This search looks for the strain along [11-20] under uniaxial stress that gives Si5Ge (P3m1) a uniaxial stress of -3.91 GPa, with a tolerance of 0.40 GPa. All runs use PBEsol in VASP. Runs are available only at -2.4, -1.2, +1.2 and +2.4 %.

At +2.4 %, the first result is 3.37 GPa.

It is known that more stretching needs more tensile stress. The value so far being too high, -1.2 % was chosen next and gave -2.00 GPa.

By a straight line through the two latest values, the target lies at about -2.5 %. At -2.4 %, the nearest setting, the result is -3.80 GPa.

This is within the tolerance. The search ends after three runs.